**Matching a desired bulk modulus within a set of crystals of space group C222**

The question here is which of 8 crystals of space group C222 has a bulk modulus of 118.00 GPa, within 4.00 GPa. The bulk modulus is calculated one candidate at a time with SevenNet-l3i5 in SevenNet.

The table below gives the formation energy of the candidates, as obtained in earlier calculations.

```
candidate   formation energy (eV/atom)
CuAuSn8                        −0.0280
Ti3Si4Ge2                      −0.5269
YCo2Ni2B                       −0.3964
HfTi3Si8                       −0.5692
GaInSb2                         0.0249
NbSi4Ge6Sn                      0.2166
YCoNi3B                        −0.4437
TiCr2Ge6                       −0.1270
```

In earlier results for crystals of space group C222, crystals with a higher formation energy were mostly found to have a lower bulk modulus. This is taken into account when selecting the next candidate. The first candidate is HfTi3Si8, and its bulk modulus comes out as 152.54 GPa. That is above the target, so we choose YCoNi3B, whose formation energy of −0.4437 eV/atom is higher. It gives 159.46 GPa. The step to YCoNi3B increased the distance to the target. Clearly the formation energy does not account for everything, so we continue. To bring the value down, we go to a higher formation energy. The candidate TiCr2Ge6, at −0.1270 eV/atom, gives 119.18 GPa. This crystal therefore meets the requirement, which completes the search.